Finding the strain along [11-20] under uniaxial stress that gives TiMoSe2S2 (P3m1) a prescribed volume per atom

Calculations with r2SCAN+D3(BJ) in the unnamed plane-wave code are used to determine the strain along [11-20] under uniaxial stress at which the volume per atom of TiMoSe2S2 (P3m1) equals 19.641 Å³, within 0.020 Å³. Calculations can be carried out at the following settings only: -1.5, 0, +1.5 and +3 %.

The search is begun at 0 %, where 19.797 Å³ is found. It is known that stretching a crystal usually gives it more volume. With the current value too high, the setting is therefore moved to -1.5 %, and 19.635 Å³ is obtained. Since this lies within the tolerance, no further run is needed.